Which of 16 crystals that contain copper has a volume per atom of 11.785 Å³, within 0.400 Å³, was determined by calculating the volume per atom of the candidates one by one with MS2 in VASP 6.6.1. Values of the mean atomic mass, available for all candidates beforehand, are collected below.

| candidate | structure | mean atomic mass (u) |
|---|---|---|
| ZrCdCu2 | Heusler | 82.7 |
| NiCu2Sn | Heusler | 76.1 |
| CuAgS | Cmcm | 67.8 |
| ZrAlCu2 | Heusler | 61.3 |
| Co5CuSn6 | P-3m1 | 89.2 |
| Al2CoCu | I4/mmm | 44.1 |
| AlCuRu | half-Heusler | 63.9 |
| CuAu5Sn6 | P-3m1 | 146.7 |
| ZrCu2Hg | Heusler | 104.7 |
| AlCuAgPt | F-43m | 98.4 |
| CuBiBr4 | R-3m | 98.7 |
| InCu6Sn | Fm-3m | 76.9 |
| TiCu | P4/nmm | 55.7 |
| Cu3Pt | Cu3Au type | 96.4 |
| Ni5CuSn6 | P-3m1 | 89.1 |
| TiCu | CsCl type | 55.7 |

For crystals that contain copper, earlier results indicate that the volume per atom is mostly larger when the mean atomic mass is higher. This relation was applied in selecting the candidates.

1. The first candidate was TiCu (CsCl type), for which a volume per atom of 14.152 Å³ was obtained.
2. A crystal with a lower mean atomic mass was required, since the result was too high. For Al2CoCu, with 44.1 u, the calculation yielded 11.957 Å³.

This crystal matches the target of 11.785 Å³ within the tolerance and was accordingly taken as the result of the search.